**Finding the biaxial strain in the (001) plane that gives BaNi2P2 (I4/mmm) the wanted strain normal to the plane**

We seek the biaxial strain in the (001) plane at which BaNi2P2 (I4/mmm) attains a strain normal to the plane of 2.6 % to within 0.2 %, determining it through PBE calculations in GPAW. Because runs can be performed only at -2, -1, +1 and +2 %, the discussion that follows is confined to these settings.

The first run, at -1 %, gives 1.2 %.

The result so far was too low, and since a crystal that is stretched in a plane usually gets thinner across it, the next run used -2 %, which gave 2.5 %. With 2.5 % at -2 %, the target of 2.6 % is met after two runs.